Search for the biaxial strain in the (001) plane that brings the minimum direct gap of SrCl2 (fluorite) to 7.667 eV, within 0.020 eV. The values are calculated with G0W0@LDA in ABINIT. A relaxation with PBEsol preceded these calculations. The calculations can be done at 0, +1, +2 and +3 % and at no other setting.

Start at +2 %. Result: 7.822 eV. A second run is needed to find the direction, since the value is too high. At +3 % it gives 7.668 eV. That meets the tolerance, and the search stops after two runs.